## How I found the share of Ge replaced by Sn for a chosen volume per atom in Ge (diamond)

I wanted to find the share of Ge replaced by Sn at which Ge (diamond) has a volume per atom of 35.409 Å³, give or take 0.600 Å³, and used PBE in the unnamed plane-wave code to get there. For this I'm restricted to runs at 0, 25, 50, 87.5 and 100 %.

At 25 % the first calculation gives 26.935 Å³. That falls short of the target. With only one run the direction is unknown, so I checked 0 %, which gives 23.909 Å³. Linearly, the last two runs point to about 95 %. I used 100 %, the nearest available setting, which comes out at 36.840 Å³. A straight line through the last two runs reaches the target at about 89 %. The nearest setting I can use is 87.5 %, which gives 35.082 Å³. That is within the tolerance, so I stopped there.